Calculations with HSE06+D3(BJ) in the unnamed code determine the share of Se replaced by S at which the density of states near the Fermi level of PdSe2 (CdI2 type) comes to 0.205 states/eV per atom, within 0.005 states/eV per atom. Geometries come from a prior relaxation with r2SCAN+D3(BJ). The accessible settings are limited to 0, 12.5, 50, 87.5 and 100 %.

At 0 %, the first result is 0.291 states/eV per atom. Since the first run, at an extreme setting, came out too high, only the settings on one side remain. Setting 12.5 % follows and gives 0.284 states/eV per atom.

Moving further in the same direction, a run at 87.5 % gives 0.208 states/eV per atom. The target 0.205 states/eV per atom is met within the tolerance, which ends the search after three runs.